At which strain along [010] under uniaxial stress does BaSnS2 (P2_1/c) have a density of 4.29 g/cm³? A deviation of up to 0.01 g/cm³ is accepted. The search uses MACE-MPA-0 calculations run in MACE 0.3.16. Only the settings -1, 0, +1 and +2 % are available for runs.

At 0 %, the first run gives 4.35 g/cm³. Status: the value is too high. Known relation: stretching a crystal usually lowers its density. Next setting: +1 %. Result: 4.32 g/cm³.

Drawing a straight line through the last two runs puts the target at about +2.0 %. The run is made at +2 %, as close as possible. It gives 4.29 g/cm³. The condition is fulfilled. No further runs are needed.